This search goes through 9 crystals that contain molybdenum until one reaches an elastic constant C33 of 203 GPa within 20 GPa. Calculations use PET-OMAD-S in UPET 0.3.1, one candidate at a time.

The table lists the formation energy of each candidate, taken from earlier calculations.

| candidate | structure | formation energy (eV/atom) |
|---|---|---|
| TiMoN2 | R3m | -0.91 |
| NbMoCN | P3m1 | -0.70 |
| WMoB4 | R-3m | -0.43 |
| Nb3WMo3 | R3m | 0.33 |
| InMo3Te3 | P6_3/m | -0.21 |
| AgMo3 | P4/mmm | 0.40 |
| Ta2V3MoC6 | P3m1 | -0.46 |
| WMoSi2Ge2 | P4mm | -0.31 |
| ZrTa2MoC2 | P3m1 | -0.53 |

Previous results for crystals that contain molybdenum show formation energy and elastic constant C33 moving in opposite directions in most cases, with a higher formation energy usually paired with a lower elastic constant C33. This guides the selection.

1. First, Nb3WMo3 is calculated, giving an elastic constant C33 of 364 GPa.
2. Above the target, so the search turns to a higher formation energy. AgMo3, at 0.40 eV/atom, yields 208 GPa.

This crystal matches the target of 203 GPa, and the search ends after two runs.